Calculations with PBE in VASP were used to find the biaxial strain in the (0001) plane that brings the density of LiFe6Ge3Sn (R3m) to 7.609 g/cm³ within 0.010 g/cm³. Calculations are available only at -2.4, -1.6, -0.8 and 0 %.

The initial calculation at −0.8 % yields 7.536 g/cm³. Because stretching a crystal usually lowers its density and the present value is too low, setting −1.6 % was taken next. It gave 7.611 g/cm³. The result agrees with the target of 7.609 g/cm³ within the tolerance, so no further runs were made.